I ask which of 13 crystals of three elements has a longitudinal speed of sound of 4.975 km/s, within 0.100 km/s, and calculate the longitudinal speed of sound one candidate at a time with PBE in SIESTA. From earlier calculations, I have the following values of volume per atom for the candidates.

```
candidate         structure  volume per atom (Å³)
Cd2SnO4                Imma                14.852
ZnAlPd         half-Heusler                17.517
Hf2CN                P4/mmm                12.192
ZrCdO3                  R32                13.756
LuZrHf2                Pmm2                23.815
KNiF3      cubic perovskite                13.415
NbCoRu2              P4/mmm                13.935
NbAg3S4               P-43m                27.785
HfTiN2               P4/mmm                10.847
AlAgS2                I-42d                21.843
Mg2SnO4              spinel                11.904
NaAsF6                Fm-3m                17.195
ZrHfN2               P4/mmm                12.006
```

For crystals of three elements, earlier results indicate that the longitudinal speed of sound is mostly lower where the volume per atom is larger. This guides my choice. The first candidate is NbAg3S4, for which I obtain 3.321 km/s. With the result below the target, I move to AlAgS2, whose volume per atom of 21.843 Å³ is smaller. The calculation gives 4.635 km/s. The value lies below the target, so I select NaAsF6, with a smaller volume per atom of 17.195 Å³. I find 3.654 km/s. The value for NaAsF6 runs against the expected trend, so I cannot rely on the volume per atom alone. Since the value is too low, the next candidate should have a smaller volume per atom. I take Mg2SnO4 (11.904 Å³), which yields 6.926 km/s. Following a straight line through the last two results, the target should lie near a volume per atom of 15.059 Å³. The closest remaining candidate, Cd2SnO4 at 14.852 Å³, gives 5.044 km/s. This crystal is the one sought, as its value is close enough to 4.975 km/s to meet the tolerance.